This workflow looks for the share of Ga replaced by In that brings the lattice parameter a of Al5Ga3Sb4As4 (Cm) to 14.79 Å, allowing a deviation of 0.02 Å, and answers the question with HISS+SOC calculations in the unnamed plane-wave code. The available settings are 0, 33.3, 66.7 and 100 %, and runs at any other setting are not possible.

The initial run is made at 0 % and returns 14.47 Å. With the starting setting at the edge of what is available and its result below the target, the search can only proceed in one direction. It moves to 33.3 %, where the calculation returns 14.58 Å. Drawing a straight line through the two most recent results puts the target near 97 %, so the next run uses the closest available setting, 100 %, and obtains 14.80 Å. With this, the target of 14.79 Å is met within the tolerance, and no further runs are needed.